The question here is which of 11 crystals that contain arsenic has a band gap of 1.469 eV, within 0.060 eV. The band gap is calculated with revTPSS in VASP 6.6.1, one candidate at a time. The atomic positions and cell shapes were taken from a prior relaxation with PBEsol. The mean atomic mass of each candidate is already known and is listed below.

\begin{tabular}{lr}
\hline
candidate & mean atomic mass (u) \\
\hline
AlGaInAs3 (Pmn2\_1) & 72.72 \\
PdPtSbAs (P3m1) & 124.55 \\
AlGa2SbAs2 (Imm2) & 73.01 \\
AlGaIn2As4 (Pm) & 78.25 \\
AlGaInAs3 (Cm) & 72.72 \\
OsPbAsP (P3m1) & 125.83 \\
Al2AsP (P-4m2) & 39.96 \\
AlGaInAs3 (Fdd2) & 72.72 \\
Al5As4P (R3m) & 46.56 \\
SiAs2O7 (P6\_3/m) & 28.99 \\
In4Sb2AsP (Cm) & 101.09 \\
\hline
\end{tabular}

For crystals that contain arsenic, earlier results suggest that a higher mean atomic mass usually comes with a smaller band gap, and the search follows this. Starting with SiAs2O7, we obtain 3.400 eV. The result lies above the target, so the search moves to a higher mean atomic mass. AlGaIn2As4, at 78.25 u, gives 0.447 eV. Since the value falls short of the target, Al5As4P was taken next because of its lower mean atomic mass of 46.56 u. The result is 1.391 eV. A straight line through the last two results puts the target at a mean atomic mass of about 43.94 u. Of the remaining candidates, Al2AsP comes nearest (39.96 u), and it gives 1.439 eV. That matches the target of 1.469 eV, so this crystal is the one sought.